We asked at which biaxial strain in the (0001) plane the density of GeSnBi2Te5 (R3m) reaches 7.40 g/cm³, to within 0.01 g/cm³, and answered this with LDA calculations in CP2K. Runs could be performed only at -1.5, -1, -0.5 and 0 %.

At 0 %, the first calculation yields 7.32 g/cm³.

Our value is too low. We know that stretching a crystal usually lowers its density, so the next setting to try is -1 %, and it yields 7.40 g/cm³.

This is within the tolerance, so the search is complete.